Which of 10 films that contain germanium has an ionisation energy of 6.3 eV, within 0.1 eV? The candidates are calculated one by one with r2SCAN in GPAW.

The band gap of each candidate is known from earlier calculations and is listed below.

| candidate | crystal structure | film | band gap (eV) |
|---|---|---|---|
| GeSn(10-10) | wurtzite | 11.2 Å, H-capped | 0.73 |
| Si3Ge4C(11-20) | P3m1 | 3.7 Å | 0.87 |
| SiGeO4(100) | P2_1 | 4.3 Å | 4.94 |
| SiGeSn2(11-20) | P3m1 | 8.4 Å, H-capped | 1.17 |
| TiGeO4(010) | Cmmm | 6.5 Å | 2.22 |
| Ge5C(11-20) | P3m1 | 7.5 Å | 0.17 |
| CsGeBr2Cl(010) | Cm | 12.0 Å | 2.97 |
| GeC5(11-20) | P3m1 | 8.3 Å | 0.62 |
| GeO2(101) | rutile | 9.7 Å | 2.21 |
| GeSnSeS(11-20) | R3m | 4.0 Å | 1.36 |

In earlier results for films that contain germanium, the band gap and the ionisation energy mostly rise together: a larger band gap goes with a higher ionisation energy. This is used to select candidates.

A first calculation for SiGeO4(100) yields 8.7 eV.

The result lies above the target. Moving to a smaller band gap, the next candidate is TiGeO4(010), at 2.22 eV, and it gives 8.2 eV.

With the value too high, GeSn(10-10) is chosen next for its smaller band gap of 0.73 eV. Its result is 4.5 eV.

A straight line through the last two results puts the target at a band gap of about 1.45 eV. GeSnSeS(11-20) comes nearest among those left, at 1.36 eV. It gives 5.0 eV.

With the value too low, GeO2(101) is chosen next for its larger band gap of 2.21 eV. Its result is 7.7 eV.

The search ends here without a match. Taken together with the guiding rule, the results so far place the band gap of the wanted crystal between 1.36 eV and 2.21 eV, yet none of the untried candidates falls in this interval. The closest result, obtained after five runs, was that of GeSnSeS(11-20), at 5.0 eV.